The aim is to find the strain along [100] under uniaxial stress at which ThAl (Cmcm) has a volume per atom of 25.85 Å³, to within 0.02 Å³. Calculations were carried out with PBEsol in the unnamed code. Results can be obtained at 0, +1.2, +2.4 and +3.6 %, but not at intermediate or further settings.

The value obtained at +3.6 %, the starting point, is 26.18 Å³. The result up to this point is too high. Given that stretching a crystal usually gives it more volume, the setting +2.4 % is taken next, and it gives 26.07 Å³.

According to a straight line through the last two values, the target should be met at roughly 0.0 %. The run at 0 %, the nearest setting available, gives 25.85 Å³. This result is close enough to the target, within the stated tolerance, and the search ends at this point.